The aim of this search is a formation energy of −1.98 eV/atom within 0.10 eV/atom among 11 crystals of three elements. The formation energy of each candidate was calculated individually with PBE+U in VASP 6.6.1.

The mean atomic mass of each candidate is already known and is listed in the following table.

```json
[
  {"candidate": "Cs3FeO3 (P2_1/c)", "mean atomic mass (u)": 71.8},
  {"candidate": "K2NiF5 (C2/m)", "mean atomic mass (u)": 29.0},
  {"candidate": "Ni2As2O7 (C2/m)", "mean atomic mass (u)": 34.5},
  {"candidate": "Ni2AgF7 (C2/c)", "mean atomic mass (u)": 35.8},
  {"candidate": "Eu2InCo2 (P4/mbm)", "mean atomic mass (u)": 107.3},
  {"candidate": "Gd2Mn3Ru (Ama2)", "mean atomic mass (u)": 96.7},
  {"candidate": "Sr3V2O6 (C2/m)", "mean atomic mass (u)": 41.9},
  {"candidate": "Gd2Tb2Ni3 (P-3)", "mean atomic mass (u)": 115.5},
  {"candidate": "VReO4 (Cmcm)", "mean atomic mass (u)": 50.2},
  {"candidate": "K2CrO3 (Cmce)", "mean atomic mass (u)": 29.7},
  {"candidate": "EuRh4B (P6/mmm)", "mean atomic mass (u)": 95.7}
]
```

For crystals of three elements, earlier calculations show that the formation energy mostly rises with the mean atomic mass: a higher mean atomic mass usually comes with a higher formation energy. This guided my choice.

Starting with Eu2InCo2, I obtain 0.06 eV/atom.

The value is above the target. Moving to a lower mean atomic mass, I calculated Ni2AgF7, whose mean atomic mass is 35.8 u, and found −1.85 eV/atom.

Linearly, the last two results suggest a mean atomic mass of roughly 30.9 u. The nearest remaining candidate, K2CrO3 (29.7 u), gives −2.00 eV/atom.

That is within the tolerance of the target, and I stopped the search at this crystal.